Search among crystals that contain zirconium for a target formation energy

A formation energy of -0.6943 eV/atom, to within 0.1000 eV/atom, is the aim of a search among 13 crystals that contain zirconium. Candidates are calculated one at a time with PBEsol in VASP.

The table below lists the mean nearest-neighbour distance of the candidates as known from earlier calculations.

```
candidate             mean nearest-neighbour distance (Å)
ZrHfTiSe6 (P3m1)                                    2.623
Zr3SiO8 (P-4m2)                                     1.988
ZrTiTaV (Pmm2)                                      2.769
Sr2Zr2Ni3O8 (I4/mmm)                                2.057
Zr4Pt7Ge6 (Im-3m)                                   2.660
ZrTa6C7 (C2/m)                                      2.217
Zr3Si3N8 (C2)                                       1.802
Ca2ZrSnO6 (Fm-3m)                                   2.191
Zr2Ti2C3N (R-3m)                                    2.212
Zr2TiSnPb4O12 (I4mm)                                2.092
Sr3Zr2HfO9 (Cmmm)                                   2.217
ZrZn2Al (P4/mmm)                                    2.831
BaCaZr2O6 (Fm-3m)                                   2.246
```

Earlier results for crystals that contain zirconium show that a larger mean nearest-neighbour distance mostly goes with a higher formation energy. This is used to guide the choice. BaCaZr2O6 is calculated first and yields -3.3056 eV/atom. The result falls short of the target, and a candidate with a larger mean nearest-neighbour distance is therefore chosen, namely ZrZn2Al (2.831 Å). It yields -0.4181 eV/atom. From a linear estimate through the last two results, the target corresponds to a mean nearest-neighbour distance of about 2.775 Å. The closest remaining candidate is ZrTiTaV, with 2.769 Å, which yields 0.1434 eV/atom. For ZrTiTaV, the value departs from the target against expectation. Evidently more than the mean nearest-neighbour distance matters, and further candidates are calculated. As the value is too high, ZrHfTiSe6 is calculated next, its mean nearest-neighbour distance being smaller at 2.623 Å. The result is -0.9694 eV/atom. Linear estimation from the last two results gives a mean nearest-neighbour distance of about 2.659 Å. The nearest remaining candidate, Zr4Pt7Ge6 (2.660 Å), is calculated and gives -0.7697 eV/atom. The crystal sought is thus found after five runs.